**Crystals of space group R-3m screened for elastic constant C33**

We calculate the elastic constant C33 of 11 crystals of space group R-3m one after the other with rigid-ion Morse in LAMMPS, until a value lies within 6 GPa of 148 GPa.

Earlier calculations already provide the mean nearest-neighbour distance for each candidate. These values are:

```
candidate   mean nearest-neighbour distance (Å)
SrMgO2                                     2.29
Mg3ZnSn2O8                                 1.97
Mg2Sc3AlO8                                 2.00
Mn3Co2O5                                   2.17
Mg4MnO5                                    2.13
Ca3Zn2O5                                   2.24
Mg5Zn2O7                                   2.11
SrCaO2                                     2.45
Mg3ZnSi2O8                                 1.77
Zr3GeO8                                    2.11
NiO                                        2.09
```

The search draws on a trend seen earlier for crystals of space group R-3m: a larger mean nearest-neighbour distance mostly comes with a lower elastic constant C33.

For Mg4MnO5, the first candidate, the elastic constant C33 comes out at 291 GPa. Too high. Next is SrCaO2, whose mean nearest-neighbour distance is larger at 2.45 Å. Result: 147 GPa. This crystal fits the requirement within the tolerance, which completes the search after two runs.